## Screening crystals that contain arsenic by Debye temperature

Which of 9 crystals that contain arsenic has a Debye temperature of 223 K, within 9 K? We calculate the Debye temperature for one candidate at a time, using MACE-MPA-0 in MACE. Earlier calculations provide a useful starting point. The table lists the mean nearest-neighbour distance of every candidate.

| candidate | mean nearest-neighbour distance (Å) |
|---|---|
| Na4ZnAsP (R3m) | 2.6548 |
| AlB3Sb2As2 (Pm) | 2.2234 |
| Al2Ga6As7P (Cm) | 2.4541 |
| Al4B4Sb5As3 (P3m1) | 2.3403 |
| Sc2AsPO8 (I-4m2) | 1.7269 |
| TaCd2SbAs4 (Pmm2) | 2.5954 |
| Cd2AsI (R-3m) | 2.9283 |
| Al2Ga4SbAs5 (P3m1) | 2.4956 |
| Lu2BiAs (R-3m) | 2.9254 |

Earlier results for crystals that contain arsenic show that those with a larger mean nearest-neighbour distance mostly have a lower Debye temperature. We use this to guide the choice.

We start the search with Al2Ga4SbAs5 and obtain 292 K. We are above the target, so the next crystal should have a larger mean nearest-neighbour distance. Na4ZnAsP fits, with 2.6548 Å, and gives 262 K. Drawing a straight line through the last two results, we expect the target near a mean nearest-neighbour distance of 2.8618 Å. The closest remaining candidate is Lu2BiAs at 2.9254 Å, and it gives 213 K. The search ends here without a match. Judging by the results so far and the rule that guided the search, the wanted crystal should have a mean nearest-neighbour distance between 2.6548 Å and 2.9254 Å. None of the untried candidates falls in that range. The closest result came from Lu2BiAs, at 213 K.